The search concerns 14 crystals of space group P1. The aim is to find one with a minimum direct gap of 1.005 eV ± 0.090 eV, calculating the candidates one at a time with PBE+D3(BJ) in VASP.

The mean nearest-neighbour distance of each candidate is known from earlier calculations and is listed below.

| candidate | mean nearest-neighbour distance (Å) |
|---|---|
| Mo3Se2S4 | 2.426 |
| As5P3O12 | 1.712 |
| Zr2Br3Cl5 | 2.443 |
| Be4I5Br3 | 2.284 |
| Sb3As5O12 | 1.844 |
| In4SeS3 | 2.579 |
| YTaBr7Cl | 2.535 |
| YTaBr2Cl6 | 2.420 |
| W4Se3S5 | 2.437 |
| SeS | 2.199 |
| Zr2Br5Cl3 | 2.490 |
| SnSeS | 2.626 |
| HfTiBr5Cl3 | 2.411 |
| Bi3As5O12 | 1.851 |

Earlier results for crystals of space group P1 show that those with a larger mean nearest-neighbour distance mostly have a smaller minimum direct gap. This guides the choice.

Bi3As5O12 is calculated first and gives a minimum direct gap of 2.675 eV. To bring the value down, a candidate with a larger mean nearest-neighbour distance is taken: HfTiBr5Cl3, at 2.411 Å. The result is 1.785 eV. The result exceeds the target. The next candidate should have a larger mean nearest-neighbour distance, and SnSeS, at 2.626 Å, is chosen. It yields 0.965 eV. The result matches the target of 1.005 eV within the tolerance. This crystal is the one looked for.